The task is to find the biaxial strain in the (001) plane that brings the mean nearest-neighbour distance of ZrCuHg2 (F-43m) to 2.904 Å within 0.001 Å. I use PET-MAD-S 1.6 in UPET for each run. Runs are only possible at 0, +1, +2 and +3 %.

I start at 0 %, which gives 2.895 Å. With the value too low, I use the fact that stretching a crystal usually moves its atoms apart and pick +1 % next. This gives 2.899 Å. A linear estimate from the last two runs puts the target at about +2.2 %. I use the nearest setting, +2 %, and obtain 2.904 Å. I am now within the tolerance of the target and stop after three runs.